We search 11 films with (010) faces that contain germanium for a work function of 4.77 eV within 0.03 eV. The work function of each candidate is calculated separately with PBEsol in GPAW 26.7.0. The table below gives the mean nearest-neighbour distance of each candidate. All values come from earlier calculations.

```
candidate        crystal structure                     film  mean nearest-neighbour distance (Å)
W3Si5Ge(010)                  Fmm2                    6.8 Å                                2.524
SiGeC(010)                    Imm2                    6.8 Å                                2.003
Ge2BiSbTe5(010)                 Cm                    9.1 Å                                2.800
TiGe2(010)                       –  11 Å, Ge at the surface                                2.594
NiPtSiGe(010)               Pmc2_1                   17.6 Å                                2.355
Si2GeSnC2(010)                  Cm                    5.1 Å                                1.986
Ta2GeTe(010)                  Imm2                    5.4 Å                                2.651
CdCuGe(010)                   Ima2                    9.5 Å                                2.529
TiNiGe2(010)                Pmn2_1                   11.5 Å                                2.457
Cu2GeSe3(010)                 Imm2                    5.8 Å                                2.334
Si4GeC(010)                   Imm2                    5.5 Å                                2.118
```

Earlier results for films with (010) faces that contain germanium show that those with a larger mean nearest-neighbour distance mostly have a smaller work function. This guides the choice among the candidates.

For Cu2GeSe3(010), the first candidate, the work function is 4.89 eV. Too high a result calls for a larger mean nearest-neighbour distance. The candidate TiNiGe2(010), at 2.457 Å, gives 4.05 eV. From a straight line through the last two results, the target lies at a mean nearest-neighbour distance of about 2.352 Å. The next candidate is NiPtSiGe(010), with 2.355 Å. Its result is 4.77 eV. The crystal therefore meets the target. No further candidates were examined.